The question addressed is which share of O replaced by N gives VO (rock salt) a lattice parameter a of 4.077 Å to within 0.005 Å. The answer comes from a series of LDA calculations in VASP. Calculations are limited to a fixed set of settings, namely 0, 50, 75 and 100 %.

The first run, at 0 %, gives 4.091 Å.

With the starting setting at the edge of what is available and its result above the target, the search can only proceed in one direction. It moves to 50 %, where the calculation returns 4.068 Å.

Between 0 % and 50 %, two neighbouring settings, the result crosses the target of 4.077 Å, although neither run lands within the tolerance. The workflow reports 50 % as the closest, with 4.068 Å, and notes that interpolating linearly between the two results gives about 30 %.